Which of these 8 crystals that contain lanthanum has a band gap of 3.0 eV, within 0.1 eV? We calculate the band gap with AM05 in Quantum ESPRESSO 7.5, one candidate at a time. Keep in mind that the structures were not relaxed with the same method: the relaxation was done with r2SCAN.

The mean atomic mass of all candidates is known beforehand and is given in the table.

| candidate | structure | mean atomic mass (u) |
|---|---|---|
| NaLaTa2O6 | Fm-3m | 61.98 |
| LaHfNO2 | Pmma | 72.68 |
| La2Se2S | P-3m1 | 93.56 |
| CsLaTa2O6 | Fm-3m | 72.97 |
| LaIn4Bi3O12 | Pm | 70.86 |
| La3Pt3Bi4 | I-43d | 183.79 |
| LaSc2BiO6 | P4/mmm | 53.38 |
| La2ScGaO6 | Fm-3m | 48.85 |

Among crystals that contain lanthanum, a higher mean atomic mass has mostly gone with a smaller band gap in earlier results. This tells us where to look first.

We start with La2Se2S. Its band gap is 1.8 eV. That is too low, so we turn to a crystal with a lower mean atomic mass: LaSc2BiO6, with 53.38 u. It gives 1.8 eV. Since we are below the target, we move to a lower mean atomic mass. The candidate is La2ScGaO6 (48.85 u), and it gives 3.0 eV. This crystal meets the target of 3.0 eV within the tolerance, so it is the one we were looking for. The search took three runs.